# Finding the strain along [1-100] under uniaxial stress that gives WSeS (P-3m1) a chosen density

Our task concerns WSeS (P-3m1). We look for the strain along [1-100] under uniaxial stress at which its density is 8.51 g/cm³, within 0.01 g/cm³. The calculations use PET-MAD-S 1.6+D3(BJ) and run in UPET 0.3.1. Keep in mind that only a few settings are available. They are -2.4, -1.2, 0, +1.2 and +2.4 %.

Let us start with 0 %. The result is 8.45 g/cm³.

The current value is too low. Here the physics helps, since stretching a crystal usually lowers its density. The next setting is therefore −2.4 %. It gives 8.58 g/cm³.

Let us use a straight line through the last two results. It suggests about −1.1 %. The closest setting we can run is −1.2 %. The result there is 8.51 g/cm³.

This is within the tolerance. So the search stops here.